# Tuning the density of SrTi2PbO6 (I-42m) by pressure

To find the pressure at which the density of SrTi2PbO6 (I-42m) comes to 7.25 g/cm³ within 0.03 g/cm³, we ran PBEsol calculations in GPAW. Only the settings 0, 4, 8, 12 and 16 GPa were available for the runs.

We started at 4 GPa, which gave 6.90 g/cm³. Because pressure raises the density and the last result was too low, the next setting followed directly: 8 GPa. Its run gave 7.03 g/cm³. Drawing a straight line through the last two results put the target near 14.8 GPa. The closest setting we could use was 16 GPa. It gave 7.27 g/cm³. This was within the tolerance, so the search ended after three runs.